# Adjusting the thickness of a film with (10-10) faces to reach a target mean nearest-neighbour distance in Al2Cu (CdI2 type)

Our goal is a mean nearest-neighbour distance of 2.497 Å for Al2Cu (CdI2 type), within 0.002 Å, and the setting we can change is the thickness of a film with (10-10) faces. We find it by running PET-OMat-S calculations in UPET 0.3.1. It helps to know from the start that runs are possible only at 4.9, 7.4, 9.8 and 12.3 Å and at no setting in between.

We begin at 4.9 Å. This first run gives 2.464 Å. A value that is too low at an extreme setting narrows the search a good deal: only the settings on one side are left. Following this, we move on to 7.4 Å. The calculation gives 2.498 Å. This is within the tolerance, so we stop. In total the search needed two runs.